The question addressed here is which of 12 crystals that contain hafnium has a transverse speed of sound of 3.77 km/s, within 0.06 km/s. The transverse speed of sound is calculated for one candidate at a time with PET-OMat-S in UPET.

The table below lists the volume per atom of every candidate, taken from earlier calculations.

```
candidate    structure  volume per atom (Å³)
Zr4Hf3N7          C2/m                11.931
KHf2FeO6          Pmmm                14.523
HfTi5Sn4          P4/m                20.035
Hf8AlGe3          P422                19.617
Hf2TiVO8           P-1                11.588
HfTaVC3           P3m1                10.892
HfTi2CN2          Imm2                10.618
ScZr2HfN        Cmc2_1                19.029
ZrHfPd6         P4/mmm                16.196
Hf2TaNbC2N2        R3m                11.599
Hf3Nb2Mo3N8         Pm                11.127
BaHfAl2O6           R3                11.533
```

Among crystals that contain hafnium, previous calculations indicate that a larger volume per atom generally accompanies a lower transverse speed of sound. The search is directed accordingly.

For ZrHfPd6, the first candidate, the transverse speed of sound is found to be 2.55 km/s.

Because this value is below the target, the next calculation concerns HfTi2CN2, whose volume per atom is smaller, at 10.618 Å³. It returns 4.45 km/s.

A straight line through the last two results places the target at a volume per atom of about 12.614 Å³. Among the remaining candidates, Zr4Hf3N7 comes nearest, with 11.931 Å³, and gives 3.64 km/s.

The last two results, taken along a straight line, suggest a volume per atom near 11.720 Å³. Among those not yet calculated, Hf2TaNbC2N2 comes closest at 11.599 Å³. Its result is 3.49 km/s.

For Hf2TaNbC2N2, the result moved away from the target in spite of the rule of thumb. Evidently the volume per atom is not all that matters, and further candidates are considered. Since the value falls short of the target, the search turns to a crystal with a smaller volume per atom, namely HfTaVC3 (10.892 Å³). The result is 4.03 km/s.

A linear estimate from the last two results puts the target near a volume per atom of 11.232 Å³. Of the candidates still available, Hf3Nb2Mo3N8, at 11.127 Å³, is closest, and its calculation yields 3.74 km/s.

Accordingly, this is the crystal sought, and no further candidates need to be examined.